The goal was to find, among 17 crystals of space group P-6m2, a crystal with an elastic constant C13 of 173 GPa, give or take 6 GPa. Candidates were calculated one by one with PET-OMAD-S in UPET.

The table below shows the mean nearest-neighbour distance for every candidate, taken from earlier calculations.

| candidate | mean nearest-neighbour distance (Å) |
|---|---|
| Mo2BAs | 2.34 |
| KSn2AsBr2 | 3.06 |
| Ag6RhIr | 2.80 |
| HfTaN2 | 2.20 |
| La2Y2Si3 | 2.76 |
| Zr4AlSn | 2.87 |
| Pt2SnBi | 2.74 |
| Zr4AlGe | 2.82 |
| Ge2PbC | 2.17 |
| Sc2TaNbN4 | 2.19 |
| Al4As2S3 | 2.44 |
| Mg2Cd3Ag3 | 2.93 |
| CdPt2Sn | 2.73 |
| HfNbC2 | 2.28 |
| Pd2TeSe | 2.70 |
| KSr2AsI2 | 3.28 |
| NbRuCN | 2.03 |

The choice of candidates drew on a pattern seen earlier in crystals of space group P-6m2: where the mean nearest-neighbour distance was larger, the elastic constant C13 was mostly lower. The calculation for KSr2AsI2, the first candidate, gave 11 GPa. That was too low, so the next candidate had a smaller mean nearest-neighbour distance: HfTaN2, with 2.20 Å. It gave 171 GPa. This was the crystal in question, since its value lay within the tolerance of the target.